Calculations with PBE in GPAW 26.7.0 were performed for one candidate at a time, in order to identify among 11 crystals that contain phosphorus one whose band gap is 1.15 eV, within 0.06 eV. The geometries were taken from an earlier relaxation with PBEsol. For all candidates, the mean atomic mass is known in advance, as listed below.

\begin{tabular}{lr}
\hline
candidate & mean atomic mass (u) \\
\hline
Cd2PCl (R3m) & 73 \\
Al2AsP (F-43m) & 40 \\
B4SbP3 (P-43m) & 32 \\
Ta2AsP (P-6m2) & 117 \\
SrIn2P2 (P6\_3/mmc) & 76 \\
CsTlP2S6 (Imm2) & 59 \\
Al3Ga2InAs3P3 (P1) & 54 \\
AlGa3Bi2SbP (Cm) & 101 \\
Si3Sn3P8 (P-6) & 49 \\
AlGa10InAs2P10 (P1) & 54 \\
Al4GaAsP4 (I-4) & 38 \\
\hline
\end{tabular}

In the search, use was made of the tendency, seen in earlier results for crystals that contain phosphorus, of a higher mean atomic mass to go mostly with a smaller band gap.

First, AlGa3Bi2SbP was calculated, yielding a band gap of 0.00 eV.

A crystal with a lower mean atomic mass was needed after this low value, and Al3Ga2InAs3P3, at 54 u, was calculated, giving 1.16 eV.

This crystal is thus the one that was looked for, and no further candidates were calculated.